At which biaxial strain in the (0001) plane does Ga2InN3 (R3) have an in-plane stress of −4.314 GPa, within 0.700 GPa? The calculations below, done with SevenNet-0 in SevenNet, answer this. Settings other than -2.4, -1.2, +1.2 and +2.4 % cannot be run.

I started at +2.4 %, which gives 6.639 GPa. The value so far is too high. Since more stretching needs more tensile stress, the next run was −1.2 %, which gave −3.846 GPa. This meets the target of −4.314 GPa within the tolerance, and the search stops after two runs.